Calculations with PET-OMAD-S in UPET 0.3.1 determine the biaxial strain in the (0001) plane at which the density of ZrHfCN (R3m) comes to 10.41 g/cm³, within 0.02 g/cm³. Calculations are available only at -2.25, -1.5, -0.75 and 0 %.

At 0 %, the first result is 10.20 g/cm³.

With the value too low and given that stretching a crystal usually lowers its density, the next run uses −1.5 %. It gives 10.40 g/cm³. The target 10.41 g/cm³ is met within the tolerance, which ends the search after two runs.